We now ask at which pressure the minimum direct gap of LaAgO2 (R-3m) reaches 2.995 eV, to within 0.007 eV, and we answer this with calculations using PBE+SOC in the unnamed plane-wave code. We should keep in mind that runs are possible only at 0, 2.5, 5 and 10 GPa.

We begin at 0 GPa, where the calculation yields 3.067 eV.

The first run was made at one end of the range of settings, and its value came out too high. Only settings on one side of it are left to try, so we turn next to 5 GPa, which gives 2.994 eV.

This meets the target of 2.995 eV within the tolerance, which brings the search to an end.